### TaNbC (P3m1): the strain along [0001] under uniaxial stress for a given density

Wanted is the strain along [0001] under uniaxial stress at which the density of TaNbC (P3m1) comes to 11.43 g/cm³, give or take 0.02 g/cm³. The answer comes from calculations with PBE in VASP 6.6.1. Results can be obtained at -3, -1.5, 0, +1.5 and +3 % only.

The first run, at 0 %, gives 11.25 g/cm³. So far the value is too low. It is known that stretching a crystal usually lowers its density. This points to −1.5 % as the next setting. The result is 11.34 g/cm³. Joined by a straight line, the last two runs reach the target at about −3.0 %. So the next run is at −3 %, the nearest setting available. It gives 11.43 g/cm³. This is within the tolerance. The search ends.